This search looks for the biaxial strain in the (010) plane that brings the volume per atom of InAuO3 (C2/c) to 13.664 Å³ (tolerance 0.030 Å³). Calculations use PBE in GPAW. The available settings are limited to -3, -2, -1 and 0 %, and the answer must be sought among these.

At -2 % the first run comes out at 13.893 Å³.

-3 % is the next setting to try, since the current value is too high and stretching a crystal usually gives it more volume. It comes out at 13.679 Å³. That is within the tolerance, so the search stops here after two runs.